We sought, among 9 films that contain phosphorus, a crystal with an electron affinity of 5.1 eV to within 0.1 eV. Candidates were calculated one after another with HSE06 using the unnamed code. These calculations were performed on structures relaxed earlier with r2SCAN.

The following table gives the band gap of the candidates, taken from earlier calculations.

| candidate | crystal structure | film | band gap (eV) |
|---|---|---|---|
| AlP(10-10) | wurtzite | 6.7 Å | 2.603 |
| Sc2BiP(11-20) | P6_3/mmc | 5.7 Å | 0.349 |
| GaIn3P4(010) | Cm | 10.2 Å | 1.732 |
| Ba2Sr2P2O(100) | I4/mmm | 4.8 Å | 1.126 |
| CsCd4P3(11-20) | R-3m | 10.9 Å | 0.799 |
| RuPSe(010) | P2_1/c | 11.8 Å | 0.439 |
| In6SbAs2P3(10-10) | P31m | 19.5 Å | 1.130 |
| RhP2(100) | P2_1/c | 15.8 Å | 0.343 |
| Al3GaP2N2(11-20) | P3m1 | 5.2 Å | 2.210 |

Earlier results for films that contain phosphorus show that those with a larger band gap mostly have a smaller electron affinity. This trend was used to guide the choice among the candidates.

We began with AlP(10-10), for which the electron affinity is 3.7 eV. Since the result is too low, GaIn3P4(010), whose band gap is smaller at 1.732 eV, was calculated next, giving 3.9 eV. The value lies below the target. The next candidate, CsCd4P3(11-20), has a smaller band gap of 0.799 eV and gives 3.5 eV. The result for CsCd4P3(11-20) runs counter to the rule of thumb, and the band gap therefore cannot be the only consideration. As the result falls short of the target, we turned to a crystal with a smaller band gap, namely RhP2(100) (0.343 eV), which yields 5.2 eV. This crystal thus satisfies the target of 5.1 eV within the tolerance and is the one sought.